## Selecting among crystals of two elements by density

This search covers 9 crystals of two elements. The goal is a density of 11.128 g/cm³ within 0.300 g/cm³, and candidates are calculated one after another using vdW-DF-cx+U in VASP 6.6.1.

The candidates and their known mean atomic mass are listed below.

| candidate | structure | mean atomic mass (u) |
|---|---|---|
| Lu2C | R-3m | 120.65 |
| HfO2 | fluorite | 70.16 |
| VCl2 | C2/m | 40.61 |
| ZrO2 | fluorite | 41.07 |
| OsAs2 | Pnnm | 113.36 |
| VO2 | fluorite | 27.65 |
| FeAs2 | Pnnm | 68.56 |
| Y2C | R-3m | 63.27 |
| CeO2 | fluorite | 57.37 |

Earlier results for crystals of two elements show that those with a higher mean atomic mass mostly have a higher density. We use this to guide the choice of the next candidate.

The first candidate is VO2, and its density comes out at 5.152 g/cm³. That is below the target, so the next candidate should have a higher mean atomic mass: OsAs2, whose mean atomic mass is 113.36 u. It gives 11.024 g/cm³. That result is within the tolerance, so this crystal is the one sought.